## Finding the right biaxial strain in the (0001) plane for a target density in SiSn (P6_3mc)

My question here is simple: what biaxial strain in the (0001) plane brings the density of SiSn (P6_3mc) to 4.813 g/cm³, give or take 0.008 g/cm³? To find out, I ran LDA calculations in CP2K. The settings available to me were limited to -1.5, -1, -0.5 and 0 %.

My first run, at -0.5 %, gives 4.753 g/cm³.
So far the value was too low. It is well established that stretching a crystal usually lowers its density, so the next setting to try was -1 %, and it gave 4.791 g/cm³.
By a straight line through the last two points, the target should lie around -1.29 %. At -1.5 %, the nearest setting, the result is 4.830 g/cm³.
The search finishes without a match. The target of 4.813 g/cm³ falls between the results for the neighbouring settings -1.5 % and -1 %, yet both miss it by more than the tolerance. I would pick -1.5 %, at 4.830 g/cm³, as the closest, and a straight line between the two results crosses the target at roughly -1.28 %.

Here is the full record of those runs, in the order they were made.

| strain (%) | density (g/cm³) |
|---|---|
| -0.5 | 4.753 |
| -1 | 4.791 |
| -1.5 | 4.830 |